The goal is a band gap of 0.771 eV for AlGaIn2P4 (R3m), give or take 0.009 eV. The question is what biaxial strain in the (0001) plane gets there. We use PBEsol calculations in VASP to find out. Runs were possible at a fixed set of settings only. These were -1.6, -0.8, 0, +0.8 and +1.6 %.

The first run is at 0 %. It gives 0.823 eV. That is too high. One run does not show which way to go, so we try +1.6 %. It gives 0.717 eV.

Fitting a straight line to the last two runs gives about +0.78 %. So the next run is at +0.8 %. It gives 0.771 eV. This is close enough to the target of 0.771 eV. The search stops after three runs.

Below is a list of every run, from first to last.

| strain (%) | band gap (eV) |
|---|---|
| 0 | 0.823 |
| 1.6 | 0.717 |
| 0.8 | 0.771 |